Question: which of these 13 crystals that contain zinc reaches a minimum direct gap of 1.81 eV, within 0.10 eV? We answer it with PBE in Quantum ESPRESSO, one candidate per run. For each candidate, the volume per atom is known from earlier work. Here are the values.

```
candidate,structure,volume per atom (Å³)
Sr2ZnWO6,P2_1/c,12.9
Ca2Zn3O5,Immm,12.3
ZnCd5SeS5,P3m1,25.7
Li2ZnSnS4,Pmn2_1,21.9
MgHfZn3O6,R3m,12.3
ZnCdTe2,P-4m2,32.8
Mg4ZnO5,I4/mmm,9.7
ZnCdTe2,Pmn2_1,32.8
Zn3Te2Se,Imm2,27.4
ZnCd2SeS2,Imm2,25.2
MgZnAl4O8,F-43m,9.8
ZnBeS2,P3m1,17.3
Zn2TeSe,P-4m2,26.5
```

Among crystals that contain zinc, the minimum direct gap is mostly smaller where the volume per atom is larger. This is known from earlier results. We choose candidates with it in mind. For Sr2ZnWO6, the first candidate, the minimum direct gap is 3.27 eV. This is too high. So we pick a crystal with a larger volume per atom: Li2ZnSnS4, with 21.9 Å³. It gives 1.80 eV. So this crystal is the one we wanted. We stop.